### Strain along [001] under uniaxial stress as a control on the mean nearest-neighbour distance of CaF2 (fluorite)

At which strain along [001] under uniaxial stress does the mean nearest-neighbour distance of CaF2 (fluorite) come to 2.3903 Å, within 0.0005 Å? We answer this with PBE calculations in GPAW 26.7.0. Runs are available at -1, -0.5, 0, +0.5 and +1 % and at no other setting.

The search begins at −0.5 %, which gives 2.3854 Å.

With the value too low, the study turns to the side that the physics favours, because stretching a crystal usually moves its atoms apart. It runs 0 % and obtains 2.3877 Å.

Drawing a straight line through the last two results places the target near +0.57 %. We take +0.5 %, the nearest setting we can use, and obtain 2.3901 Å.

That meets the target of 2.3903 Å within the tolerance, and the search stops after three runs.